### Search among crystals that contain phosphorus for a target shear modulus

A shear modulus of 30.70 GPa, within 1.00 GPa, is looked for among 11 crystals that contain phosphorus. Candidates are calculated singly with LDA in CP2K 2026.2.

For reference, formation energy is listed below for all candidates, taken from calculations made earlier.

```
candidate  structure  formation energy (eV/atom)
GaIn2As2P         Cm                       -0.25
SbP3              Pm                        0.11
Al4AsP3         Amm2                       -0.60
Al4GaP5         Imm2                       -0.59
AlInP2         P-4m2                       -0.42
GaIn2Sb2P      I-4m2                       -0.13
In3As2P         Imm2                       -0.21
Ga2InP3         P3m1                       -0.32
Al4AsP3        Pm-3m                       -0.35
GaP         wurtzite                       -0.42
GaBP2           P3m1                       -0.17
```

Earlier results for crystals that contain phosphorus show that those with a higher formation energy mostly have a lower shear modulus. This was used to guide the choice of candidates.

The first candidate is AlInP2, for which 40.38 GPa is obtained. Since the value is too high, a higher formation energy is looked for. Ga2InP3 (-0.32 eV/atom) is chosen and gives 46.11 GPa. With Ga2InP3, the result moved away from the target instead of toward it. The formation energy is evidently not all that counts, and further candidates are tried. With the result above the target, GaBP2 is calculated next, as its formation energy of -0.17 eV/atom is higher. This yields 85.95 GPa. Against the rule of thumb, GaBP2 led further from the target, which shows that more than the formation energy matters. The search is continued nonetheless. With the result above the target, SbP3 is calculated next, as its formation energy of 0.11 eV/atom is higher. This yields 30.65 GPa. The target of 30.70 GPa is met within the tolerance, so this crystal is the one that was looked for.